**Target band gap: a search across sheets that contain magnesium**

To find which of 8 sheets that contain magnesium has a band gap of 2.126 eV within 0.200 eV, I calculated the candidates one by one with PBEsol in GPAW. For reference, the candidates and their mean nearest-neighbour distance, known from earlier calculations, are:

| candidate | mean nearest-neighbour distance (Å) |
|---|---|
| MgGe2SnO4 | 2.0298 |
| MgAl2S4 | 2.2662 |
| Mg2ZnCl6 | 2.4699 |
| Mg2GeBr6 | 2.6831 |
| MgB12 | 1.7333 |
| MgZnCl4 | 2.4592 |
| Mg2FeO6 | 1.8823 |
| MgGe12 | 2.4244 |

Among sheets that contain magnesium, a larger mean nearest-neighbour distance has mostly gone with a larger band gap in earlier results, and I chose candidates accordingly.

The band gap of Mg2GeBr6, the first candidate, is 3.043 eV. To bring the result down, I turned to MgZnCl4, which has a smaller mean nearest-neighbour distance of 2.4592 Å. Its result is 4.616 eV. This does not follow the rule of thumb: MgZnCl4 lies further from the target. The mean nearest-neighbour distance alone therefore does not decide the result, and I continued. Since the result exceeds the target, the next candidate has a smaller mean nearest-neighbour distance. I took Mg2FeO6 (1.8823 Å) and obtained 0.000 eV. The value is below the target. Moving to a larger mean nearest-neighbour distance, I calculated MgAl2S4, whose mean nearest-neighbour distance is 2.2662 Å, and found 1.998 eV. That is within the tolerance of the target, and I stopped the search at this crystal.